## Search over biaxial strain in the (001) plane for a set density of YIn2N3 (Immm)

Question: at which biaxial strain in the (001) plane does the density of YIn2N3 (Immm) reach 7.20 g/cm³, within 0.02 g/cm³? Calculations with PBE in VASP are used to find out. We can set up runs at -0.8, 0, +0.8 and +1.6 % and at no other setting.

At 0 % the result is 7.31 g/cm³. So far the value is too high. Known from physics: stretching a crystal usually lowers its density. Next run uses +1.6 % and gives 7.15 g/cm³. The last two runs, joined by a straight line, put the target near +1.10 %. Next is +0.8 %, the nearest available, with 7.23 g/cm³. Search ends without a match. +0.8 % and +1.6 % are adjacent settings, and 7.20 g/cm³ falls between their results. Neither is within the tolerance. The nearer one is +0.8 %, with 7.23 g/cm³. Linear interpolation puts the target at about +1.10 %.